Question: which of 11 crystals of space group R-3c has a maximum zone-centre phonon frequency without LO shift of 508.58 cm⁻¹, within 10.00 cm⁻¹? The maximum zone-centre phonon frequency without LO shift is calculated with PBEsol in the unnamed plane-wave code, one candidate at a time.

From earlier calculations, the candidates have the following mean nearest-neighbour distances:

```
candidate  mean nearest-neighbour distance (Å)
InBO3                                    1.538
SrZrO3                                   2.169
AlGaO3                                   1.843
La2O3                                    2.386
Y2O3                                     2.224
ZnHgF3                                   2.151
SrHfO3                                   2.160
ScAlO3                                   1.911
LiBiS3                                   2.426
ScTiO3                                   1.998
Al2O3                                    1.861
```

Guide: among crystals of space group R-3c, earlier results link a larger mean nearest-neighbour distance with a lower maximum zone-centre phonon frequency without LO shift in most cases.

1. First candidate: SrZrO3, with 791.13 cm⁻¹.
2. To lower the result, the next crystal has a larger mean nearest-neighbour distance: LiBiS3, 2.426 Å, giving 405.30 cm⁻¹.
3. A straight line through the last two results puts the target at a mean nearest-neighbour distance of about 2.357 Å. Of those left, La2O3 (2.386 Å) is nearest and gives 507.86 cm⁻¹.

This matches the target of 508.58 cm⁻¹, so this crystal is the one sought. The search ends after three runs.